We search 11 crystals of three elements for one with a net spin moment per atom of 0.749 μB, within 0.030 μB. Each candidate is calculated separately with PBEsol in the unnamed plane-wave code. We already have the density of states near the Fermi level of every candidate from earlier calculations. The table shows them.

```json
[
  {"candidate": "VFeRu2", "structure": "Heusler", "DOS within 0.2 eV of the Fermi level (states/eV per atom)": 0.94},
  {"candidate": "FeCo2Pt4", "structure": "R-3m", "DOS within 0.2 eV of the Fermi level (states/eV per atom)": 0.97},
  {"candidate": "CaRh2O6", "structure": "P-31m", "DOS within 0.2 eV of the Fermi level (states/eV per atom)": 0.82},
  {"candidate": "FeNi2Pt2", "structure": "R-3m", "DOS within 0.2 eV of the Fermi level (states/eV per atom)": 1.13},
  {"candidate": "CaIr2O6", "structure": "P-31m", "DOS within 0.2 eV of the Fermi level (states/eV per atom)": 0.74},
  {"candidate": "CrGaCo2", "structure": "Heusler", "DOS within 0.2 eV of the Fermi level (states/eV per atom)": 1.00},
  {"candidate": "TiCo2Cu", "structure": "P3m1", "DOS within 0.2 eV of the Fermi level (states/eV per atom)": 0.93},
  {"candidate": "CoNi2Ru", "structure": "C2/m", "DOS within 0.2 eV of the Fermi level (states/eV per atom)": 1.56},
  {"candidate": "Al2CoAg", "structure": "P4/mmm", "DOS within 0.2 eV of the Fermi level (states/eV per atom)": 0.34},
  {"candidate": "HfMnGe", "structure": "P-62m", "DOS within 0.2 eV of the Fermi level (states/eV per atom)": 0.87},
  {"candidate": "V2Zn5Al", "structure": "C222", "DOS within 0.2 eV of the Fermi level (states/eV per atom)": 0.75}
]
```

Earlier results show a trend for crystals of three elements. A higher density of states near the Fermi level usually comes with a larger net spin moment per atom. We choose candidates with this in mind. We start with VFeRu2, which gives 1.040 μB. This is too high, so we pick a crystal with a lower density of states near the Fermi level: CaIr2O6, at 0.74 states/eV per atom. It gives 0.219 μB. Fitting a straight line to the last two results points to about 0.87 states/eV per atom in density of states near the Fermi level. Among those left, HfMnGe is nearest with 0.87 states/eV per atom. Its result is 0.689 μB. A line through the last two points suggests a density of states near the Fermi level of roughly 0.89 states/eV per atom. Among those left, TiCo2Cu is closest at 0.93 states/eV per atom and gives 0.746 μB. The result meets the target of 0.749 μB, so this is our crystal.